A search of crystals of space group P-3m1 that contain cobalt for a given density of states near the Fermi level

The target is a density of states near the Fermi level of 0.80 states/eV per atom, within 0.03 states/eV per atom. The candidates are 14 crystals of space group P-3m1 that contain cobalt. They are calculated one after the other with PBEsol in the unnamed plane-wave code.

The table lists the mean nearest-neighbour distance of each candidate from earlier calculations.

```
candidate	mean nearest-neighbour distance (Å)
Co3IrRu2	2.51
Al3CoNi2	2.45
Co2Rh	2.46
Co2NiSi6	2.28
Co2PdSi6	2.29
AlGa2Co2	2.40
CoCuSn2	2.55
Al3Co2	2.40
AlCo2Si2	2.27
AlCo2Ge2	2.37
Co2IrSi6	2.30
Co2PtSi6	2.29
Co3Ni2Ir	2.46
AlCo2	2.41
```

We rely on a trend seen in crystals of space group P-3m1 that contain cobalt. There, the density of states near the Fermi level is mostly higher when the mean nearest-neighbour distance is larger. The trend applies only to crystals of space group P-3m1 that contain cobalt.

1. For the first candidate, Co2Rh, the density of states near the Fermi level is 1.05 states/eV per atom.
2. Since the result is too high, the next choice is AlGa2Co2, with a smaller mean nearest-neighbour distance of 2.40 Å. The calculation gives 0.80 states/eV per atom.

Its result meets the target of 0.80 states/eV per atom. This crystal is the answer.